We look among 11 crystals that contain nitrogen for one with a volume per atom of 11.29 Å³, within 0.10 Å³. The volume per atom is calculated with vdW-DF-cx in Quantum ESPRESSO 7.5, one candidate after another.

As a guide, the following table lists the known mean atomic mass of each candidate.

| candidate | structure | mean atomic mass (u) |
|---|---|---|
| HfNbCN | P4/mmm | 74.4 |
| Hf2Nb2PC2N | I4/mmm | 76.5 |
| BN | P-6m2 | 12.4 |
| Al4PN3 | Amm2 | 22.6 |
| Hf3TiN4 | Pm-3m | 79.9 |
| La3InN | Pm-3m | 109.1 |
| AlWN2 | P3m1 | 59.7 |
| TaWN2 | P3m1 | 98.2 |
| ZrTiN2 | P4/mmm | 41.8 |
| ZrHgN2 | R-3m | 80.0 |
| TiMo3N4 | Pm-3m | 49.0 |

To guide the choice, we rely on earlier results for crystals that contain nitrogen: in these, a higher mean atomic mass is mostly found together with a larger volume per atom.

1. Our first calculation is for TiMo3N4, and the result is 9.81 Å³.
2. The result lies below the target, and we therefore turn to a crystal with a higher mean atomic mass: AlWN2, whose mean atomic mass is 59.7 u. It gives 11.09 Å³.
3. Too low. Following the rule of thumb, we move to a higher mean atomic mass and calculate HfNbCN (74.4 u), which gives 11.32 Å³.

This is close enough to the target of 11.29 Å³, so this is the crystal we set out to find.